We determine the biaxial strain in the (0001) plane for which the volume per atom of BiTe (P-3m1) comes to 32.8 Å³, within 0.1 Å³, by a sequence of calculations with PBE+D3(BJ) in GPAW 26.7.0. At settings other than -3, -2, -1 and 0 %, no runs could be done.

The first run, at 0 %, gives 33.5 Å³.

It is known that stretching a crystal usually gives it more volume. With the current value too high, the search therefore moves to -2 %, where the result is 32.9 Å³. The deviation from the target is now within the tolerance, and the search is concluded.